# Effect of pressure on the density of Li2TiPbO4 (I-4m2)

The aim is the pressure giving Li2TiPbO4 (I-4m2) a density of 5.64 g/cm³, within 0.01 g/cm³, found by PBE calculations in Quantum ESPRESSO. The runs are restricted to 0, 2, 4 and 6 GPa.

Run one, at 0 GPa, gives 5.45 g/cm³. It is known that pressure raises the density. As the value obtained so far is too low, 4 GPa is chosen next and yields 5.64 g/cm³. The target of 5.64 g/cm³ is thus met within the tolerance.